This part records a search among 11 crystals that contain cobalt for an elastic constant C11 of 131.6 GPa, within 8.0 GPa. Each candidate was calculated on its own with PET-OMat-S in UPET 0.3.1.

The table below lists the volume per atom of each candidate, taken from earlier calculations.

| candidate | structure | volume per atom (Å³) |
|---|---|---|
| Al6Co3PtRu2 | P4/mmm | 12.84 |
| Hf2CoNiSi2 | R3m | 16.06 |
| GaCoW2 | Heusler | 14.31 |
| TiCoCu2Se4 | I-42m | 22.00 |
| MnAlCoSi | F-43m | 11.17 |
| CdCo2SnO6 | R3 | 10.92 |
| Al3CoNiIr | P3m1 | 12.62 |
| Al3CoRh4 | P3m1 | 13.76 |
| Mn3Co | P4/mmm | 11.90 |
| TaNbCo6 | P4/mmm | 12.05 |
| CoNi2Cu | R-3m | 11.01 |

In my earlier results for crystals that contain cobalt, those with a larger volume per atom mostly have a lower elastic constant C11. I used this to guide the choice, but only within crystals that contain cobalt.

For the first candidate, CoNi2Cu, I obtained 322.8 GPa. Since the result was too high, the next candidate needed a larger volume per atom. I chose Hf2CoNiSi2, with 16.06 Å³, and got 246.0 GPa. The value lies above the target, so I went on to TiCoCu2Se4, whose volume per atom is larger (22.00 Å³). It gave 79.6 GPa. After three runs, I stopped the search without a match. Judging from the results so far and the rule that guided the search, the wanted crystal should have a volume per atom between 16.06 Å³ and 22.00 Å³, but none of the untried candidates lies in that range. The closest result was that of TiCoCu2Se4, at 79.6 GPa.